This entry determines, by PBEsol calculations in SIESTA 5.4.2, the biaxial strain in the (100) plane at which Sr2TaInO6 (C2/m) attains a mean nearest-neighbour distance of 2.1146 Å within 0.0007 Å. For this question I am restricted to runs at 0, +1, +2 and +3 %.

The first run, at 0 %, gives 2.1000 Å. With the value too low at this point, I use the fact that stretching a crystal usually moves its atoms apart. Accordingly I run +2 % next, which gives 2.1098 Å. On a straight line through the last two runs the target lies at about +3.0 %, so I go to +3 %, the nearest setting on offer. It gives 2.1144 Å. With this value inside the tolerance, the search is complete after three runs.